Take AlAs (zinc blende). Which share of As replaced by P gives it a volume per atom of 22.4 Å³, to within 0.1 Å³? We'll find out by running PBE in VASP 6.6.1. The choices are 0, 25, 50, 75 and 100 %. Those are the only settings we can run.

At 75 %, the result is 21.5 Å³. That's our starting point.

That's too low. One run doesn't tell us which way to go. So we try 100 % next. It gives 20.9 Å³.

Wrong direction. We turn around and try 50 %. Result: 22.1 Å³.

Good direction. Not enough, though. We push on to 0 % and get 23.5 Å³.

Between 0 % and 50 % the value crosses the target. So 25 % is next. It comes out at 22.8 Å³.

Look at 25 % and 50 %. They are next to each other, and 22.4 Å³ lies between their results. But neither is within the tolerance. 50 % is closer, with 22.1 Å³. If we join the two results with a straight line, we reach 22.4 Å³ at roughly 39 %.